For Sc2InN3 (P-3m1), I determine with r2SCAN calculations in VASP the biaxial strain in the (0001) plane at which the minimum direct gap comes to 2.618 eV within 0.002 eV. The structures used here had been relaxed beforehand with PBE, a different method. Only the settings -2.4, -1.2, 0, +1.2 and +2.4 % could be computed, so the answer has to be chosen from among them.

The initial run at 0 % gives a value of 2.541 eV.

The value lies below the target. With only one point I cannot tell the direction, so I try -1.2 % next and obtain 2.451 eV.

The last two runs, joined by a straight line, put the target at roughly +1.0 %. At +1.2 %, the nearest available setting, I find 2.617 eV.

This is close enough to 2.618 eV to meet the tolerance, and I stopped there.